Which of 11 point defects in crystals that contain scandium has a defect formation energy of 7.407 eV, within 0.200 eV? We calculate the defect formation energy for one candidate at a time with PBEsol in the unnamed plane-wave code.

Earlier calculations provide the outward shift of the neighbours for all candidates, as listed here.

<table>
<tr><th>candidate</th><th>crystal structure</th><th>defect</th><th>mean outward shift of neighbours (Å)</th></tr>
<tr><td>Sc3Al2InN6</td><td>P3m1</td><td>Al vacancy (site 2 of 2), cell of 47 atoms</td><td>0.132</td></tr>
<tr><td>ScAl2</td><td>cubic Laves</td><td>Al vacancy, cell of 23 atoms</td><td>−0.099</td></tr>
<tr><td>Sc2AlInO6</td><td>R3</td><td>In vacancy, cell of 39 atoms</td><td>0.154</td></tr>
<tr><td>Sc5N4</td><td>R-3m</td><td>N vacancy (site 1 of 2), cell of 35 atoms</td><td>0.064</td></tr>
<tr><td>LaSc2S4I</td><td>P4/mmm</td><td>Sc vacancy, cell of 31 atoms</td><td>0.085</td></tr>
<tr><td>ScHf6N8</td><td>Fm-3m</td><td>Hf vacancy, cell of 29 atoms</td><td>0.110</td></tr>
<tr><td>BaScIO2</td><td>Cmcm</td><td>I vacancy, cell of 29 atoms</td><td>−0.020</td></tr>
<tr><td>ScAlIn2O6</td><td>P-6m2</td><td>O vacancy (next to 3 Al), cell of 39 atoms</td><td>0.049</td></tr>
<tr><td>Ba2ScPbO6</td><td>Fm-3m</td><td>Sc-on-Ba antisite, cell of 30 atoms</td><td>−0.082</td></tr>
<tr><td>ScGaN2</td><td>R-3m</td><td>N-on-Ga antisite, cell of 28 atoms</td><td>0.098</td></tr>
<tr><td>Ba2ScTaO6</td><td>P4/mmm</td><td>O vacancy (next to 1 Sc and 1 Ta), cell of 29 atoms</td><td>0.053</td></tr>
</table>

In earlier results for point defects in crystals that contain scandium, the outward shift of the neighbours and the defect formation energy mostly rise together. A larger outward shift of the neighbours points to a higher defect formation energy. This guides the search.

1. The search begins with the O vacancy in Ba2ScTaO6, which gives 6.147 eV.
2. Below the target, so we move to a larger outward shift of the neighbours. The Sc vacancy in LaSc2S4I has 0.085 Å and gives 7.425 eV.

The search is complete. This is the crystal it was looking for.